We searched 9 point defects in crystals that contain oxygen for a change in volume per atom of 4.342 % within 0.200 %, calculating one candidate at a time with r2SCAN in the unnamed plane-wave code. Each candidate's distance to the site's neighbours, from earlier calculations:

| candidate | crystal structure | defect | mean distance to neighbours (Å) |
|---|---|---|---|
| ZnCr2O4 | I4_1/amd | F-doped, cell of 28 atoms | 2.15 |
| TiTa2O6 | C2/m | 8.33% N | 2.00 |
| Hf2WMoO10 | Cm | Zr-doped, cell of 28 atoms | 2.13 |
| La2MgGeO6 | R-3 | Sb-doped, cell of 70 atoms | 2.07 |
| SrCuO2 | P4/mmm | F-doped, cell of 32 atoms | 2.08 |
| PbTiO3 | P4mm | Mn-doped, cell of 40 atoms | 1.88 |
| Al2Ga2GeO8 | C2/m | Cl-doped, cell of 26 atoms | 2.50 |
| Bi2SeO2 | I4/mmm | Nb-doped, cell of 25 atoms | 2.11 |
| CaTiO3 | Pnma | V-doped, cell of 40 atoms | 1.93 |

Among point defects in crystals that contain oxygen, a larger distance to the site's neighbours has mostly gone with a larger change in volume per atom in earlier results. The choice follows this.

We start with Sb-doped La2MgGeO6, which gives 2.150 %. Since the value is too low, we pick Zr-doped Hf2WMoO10 with its larger distance to the site's neighbours (2.13 Å) and obtain 0.153 %. Zr-doped Hf2WMoO10 took the value further from the target despite its distance to the site's neighbours, so the rule of thumb has limits here. We continue. Since the value is too low, we pick Cl-doped Al2Ga2GeO8 with its larger distance to the site's neighbours (2.50 Å) and obtain 4.437 %. The result is within tolerance, so this is the crystal sought, and the search ends after three runs.